## Finding a crystal with a chosen bulk modulus among crystals of space group P3m1

Here we search 11 crystals of space group P3m1 for a bulk modulus of 53 GPa within 8 GPa. We run PBEsol calculations in VASP 6.6.1, one candidate after the other.

The following table gives the mean nearest-neighbour distance for each candidate, as obtained in earlier calculations.

```
candidate,mean nearest-neighbour distance (Å)
GaInBP3,2.196
Al4PN3,1.948
In3SbAs2,2.664
Mg3Cd3Se5S,2.562
Hf2NbCN2,2.218
AlNiCu,2.458
ScAgS2,2.477
AlCuAgIr,2.565
Zn6TeSe3S2,2.397
Al6Sb3As2P,2.512
AlGaB2N4,1.674
```

For crystals of space group P3m1, earlier results give a useful rule: the mean nearest-neighbour distance and the bulk modulus mostly move in opposite directions, so a larger mean nearest-neighbour distance points to a lower bulk modulus. We let this guide the search.

Our first calculation is for GaInBP3, with a result of 87 GPa. Too high. We therefore choose Zn6TeSe3S2, with a larger mean nearest-neighbour distance of 2.397 Å, and obtain 66 GPa. The linear estimate gives a mean nearest-neighbour distance of about 2.521 Å. The nearest candidate left is Al6Sb3As2P, whose mean nearest-neighbour distance is 2.512 Å, and its result is 64 GPa. That is too high, so we turn to a crystal with a larger mean nearest-neighbour distance: AlCuAgIr, with 2.565 Å. It gives 170 GPa. Here the rule of thumb fails: AlCuAgIr takes us further from the target. The mean nearest-neighbour distance alone does not decide the result, but we continue. Since we are above the target, we move to a larger mean nearest-neighbour distance. The candidate is In3SbAs2 (2.664 Å), and it gives 50 GPa. So this crystal fits the target within the tolerance, and we stop here.